To find the biaxial strain in the (0001) plane that brings the minimum optical phonon frequency of SrBiAsO6 (P312) to 108.66 cm⁻¹, within a tolerance of 0.40 cm⁻¹, a sequence of PBEsol calculations was run with the unnamed plane-wave code. Because runs can be performed only at -2.4, -1.2, 0, +1.2 and +2.4 %, the discussion that follows is confined to these settings.

The first run, at −1.2 %, gives 104.45 cm⁻¹. This value is too low, and since a single run cannot show which direction to take, a second run is made at −2.4 %, giving 101.78 cm⁻¹. Linear estimation from the two most recent results places the target near +0.7 %. The closest setting on offer is +1.2 %, where the result is 108.53 cm⁻¹. As this result falls within the tolerance around the target of 108.66 cm⁻¹, the search stopped at this point.